Selecting a crystal by bulk modulus from crystals that contain lead

Of 12 crystals that contain lead, one is sought whose bulk modulus comes to 65.91 GPa, within 1.00 GPa. Each candidate is calculated in turn with LDA in CP2K 2026.2.

Each candidate's mean nearest-neighbour distance, as found in earlier calculations, appears in the table below.

```
candidate          mean nearest-neighbour distance (Å)
Pb6SeS5 (P-3m1)                                  2.913
SnPbSeS (R3m)                                    2.894
LaSnPb2 (P4/mmm)                                 3.383
SnPb3Te4 (Cmmm)                                  3.152
Zn2GePbP4 (I-4)                                  2.355
Pb4TeS3 (Pm-3m)                                  2.982
CaPbO3 (R-3)                                     2.143
SnPb2Te2S (P-3m1)                                3.024
SnPb3Se4 (Cmmm)                                  2.974
Pb3Se2S (Immm)                                   2.944
SnPb3S4 (Cmmm)                                   2.874
Cd3PbS4 (Pm-3m)                                  2.746
```

The search is guided by a trend seen in earlier results for crystals that contain lead: where the mean nearest-neighbour distance is larger, the bulk modulus is mostly lower.

1. Starting with Cd3PbS4, the result is 79.22 GPa.
2. The value is too high. With a larger mean nearest-neighbour distance of 2.982 Å, Pb4TeS3 is next and gives 61.00 GPa.
3. Drawing a straight line through the last two results gives a mean nearest-neighbour distance of about 2.918 Å. Pb6SeS5, with 2.913 Å, lies nearest and yields 63.71 GPa.
4. The result is too low. A crystal with a smaller mean nearest-neighbour distance follows, SnPb3S4 at 2.874 Å, and gives 65.34 GPa.

Its result meets the target of 65.91 GPa within the tolerance, and the search among the crystals ends.